Screening of films that contain niobium for a target density of states near the Fermi level

Among 12 films that contain niobium, one with a density of states near the Fermi level of 0.624 states/eV per atom, within 0.030 states/eV per atom, is to be found. Candidates are calculated one at a time with PBE in VASP. The candidates and their mean nearest-neighbour distance, taken from earlier calculations:

```
candidate        crystal structure                     film  mean nearest-neighbour distance (Å)
NbW(010)                      Cmme                    4.6 Å                               2.6790
NbW3C4(100)                   Imm2                    5.9 Å                               2.0933
NbMoSi4(100)                  Cmmm                    4.6 Å                               2.5195
Nb2WMo2(101)                I4/mmm                    9.4 Å                               2.6551
TaNbAsP(11-20)                P3m1                    5.1 Å                               2.5387
TaNbMo3(11-20)                 R3m                    9.1 Å                               2.6797
Ta2NbC3(010)                  Immm                    6.7 Å                               2.1651
TaNb2C3(001)                I4/mmm                   20.2 Å                               2.1970
Nb2Ni3Ir3(111)                   –   9 Å, Ni at the surface                               2.5409
TaNbN2(010)                 Pmc2_1                   11.5 Å                               2.0267
Ta4Nb2V3C9(001)                  –  14 Å, Nb at the surface                               2.1317
Nb2CS(010)                    Imm2                    6.4 Å                               2.1902
```

Earlier results for films that contain niobium show that those with a larger mean nearest-neighbour distance mostly have a higher density of states near the Fermi level. This was used to guide the choice.

1. First candidate: TaNbMo3(11-20). Result: 0.772 states/eV per atom.
2. Too high. Next comes TaNbAsP(11-20), whose mean nearest-neighbour distance is smaller (2.5387 Å). Result: 0.595 states/eV per atom.

This crystal meets the target. The search was completed in two runs.